Finding the right pressure for a target minimum direct gap of Sb2Te2S (Cm)

The question here: at what pressure does the minimum direct gap of Sb2Te2S (Cm) reach 0.68 eV, within 0.02 eV? We answer it with r2SCAN+D3(BJ) calculations in VASP 6.6.1. Keep in mind that the runs are limited to 0, 1.5, 3 and 4.5 GPa.

A first run at 3 GPa comes out at 0.42 eV. That is too low, and one run cannot tell us which way to go, so we try 1.5 GPa next. It gives 0.50 eV. That step went the right way but not far enough, so we go further, to 0 GPa. It gives 0.69 eV. The run at 0 GPa gives 0.69 eV, close enough to 0.68 eV, and we stop after three runs.